The question is this. At which pressure does the band gap of AlAgSe2 (I-42d) reach 2.34 eV, within 0.01 eV? Calculations with HSE06 in the unnamed plane-wave code will answer it. The structures used here come from an earlier relaxation with r2SCAN. The choice of setting is limited. A run can be made at 0, 0.5, 1, 1.5 and 2 GPa only.

The search starts at 0 GPa, which gives 2.31 eV.

The value from the first run is too low. That run used the outermost setting, so nothing lies further in that direction. We therefore turn to 0.5 GPa, and obtain 2.34 eV. The target of 2.34 eV is thus met. The search required two runs.